## Density of Al2PN (P3m1) as a function of biaxial strain in the (0001) plane

At which biaxial strain in the (0001) plane does the density of Al2PN (P3m1) come to 2.78 g/cm³, within 0.01 g/cm³? Runs with PBEsol in Quantum ESPRESSO were made to find out. No runs were possible between or beyond the listed settings, which were -2, -1, 0, +1 and +2 %.

The run at 0 % came first and gave 2.75 g/cm³. Because stretching a crystal usually lowers its density and the value so far was too low, the setting -1 % was tried next. It gave 2.78 g/cm³. The result fell within the tolerance, and no further runs were needed.